**The hunt through crystals of two elements for a given density**

To find which of 12 crystals of two elements reaches a density of 9.919 g/cm³, to within 0.500 g/cm³, the candidates go through PBE calculations in CP2K 2026.2 one at a time. We already have the mean atomic mass of each crystal, as listed here.

| candidate | mean atomic mass (u) |
|---|---|
| SiGe7 (Pmm2) | 67 |
| Ta3Se4 (C2/m) | 123 |
| Si11Sn (Cm) | 36 |
| HfNb3 (P2/m) | 114 |
| BAs (wurtzite) | 43 |
| In3Au7 (C2) | 172 |
| Si11Pb (Cm) | 43 |
| CdTe (P3_121) | 120 |
| Ta2W (P-3m1) | 182 |
| In3Te4 (Fd-3m) | 122 |
| NbTe4 (P4/mcc) | 121 |
| Al3Ni (Cu3Au type) | 35 |

Among crystals of two elements, a higher mean atomic mass has mostly gone with a higher density in earlier results, and the search uses this to pick candidates. Calculated first, In3Te4 yields a density of 5.659 g/cm³. The value is below the target, so the next choice is Ta2W, with a higher mean atomic mass of 182 u, and it gives 17.422 g/cm³. The result is too high. Aiming lower, we pick a candidate with a lower mean atomic mass, namely Ta3Se4 with 123 u, and obtain 10.203 g/cm³. That is close enough to the target to end the search, after three runs, with this crystal.